I ask which of 8 crystals that contain oxygen has a density of 6.68 g/cm³, within 0.10 g/cm³, and calculate the density one candidate at a time with MACE-MPA-0 in MACE 0.3.16. For guidance, the table below gives the known mean atomic mass of each candidate.

| candidate | structure | mean atomic mass (u) |
|---|---|---|
| SrPbO3 | I4/mcm | 68.6 |
| BPS3O | P1 | 25.7 |
| EuNb2O6 | P4/mmm | 48.2 |
| Gd2TeO2 | I4/mmm | 94.8 |
| BaSrRu2O6 | Imm2 | 52.3 |
| CaCu2O2 | I4_1/amd | 39.8 |
| YScO3 | Pnma | 36.4 |
| Sr3Rh2O7 | I4/mmm | 48.4 |

Since earlier results for crystals that contain oxygen mostly pair a higher mean atomic mass with a higher density, I use the mean atomic mass to pick which candidate to try. I start with Sr3Rh2O7, whose density comes out as 5.91 g/cm³. With the result below the target, I move to BaSrRu2O6, whose mean atomic mass of 52.3 u is higher. The calculation gives 6.68 g/cm³. I therefore take this crystal as the one I was looking for, since its result meets the target within the tolerance. In total I made two runs.